### Picking out one of the films that contain titanium by its ionisation energy

Among 8 films that contain titanium, we look for one with an ionisation energy of 6.27 eV, within 0.06 eV. We calculate candidates one by one with WC in GPAW. The calculations start from crystal structures that r2SCAN has already relaxed.

The next table collects the band gap for each candidate, as found in earlier calculations.

| candidate | crystal structure | film | band gap (eV) |
|---|---|---|---|
| TiWO5(100) | Pmn2_1 | 7.6 Å | 2.077 |
| ZrTiO4(001) | C2/m | 21.7 Å | 2.405 |
| TiO2(100) | rutile | 4.6 Å | 3.233 |
| Sr2TiSnO6(100) | I4/m | 11.2 Å | 2.666 |
| TiGeO4(010) | Cmmm | 13.0 Å | 1.313 |
| TiRuTe(110) | half-Heusler | 8.6 Å | 0.265 |
| TiSiO4(010) | Pmc2_1 | 15.3 Å | 3.122 |
| TiSnS4(110) | Imma | 10.0 Å | 0.849 |

Earlier results on films that contain titanium point to a trend: where the band gap is larger, the ionisation energy is mostly higher. This trend guides the choice.

We start with Sr2TiSnO6(100), whose ionisation energy comes out at 6.34 eV. We need a lower value, so we choose ZrTiO4(001), with a smaller band gap of 2.405 eV. Its result is 6.24 eV. With this crystal the search is complete after two runs, since it is the one we are looking for.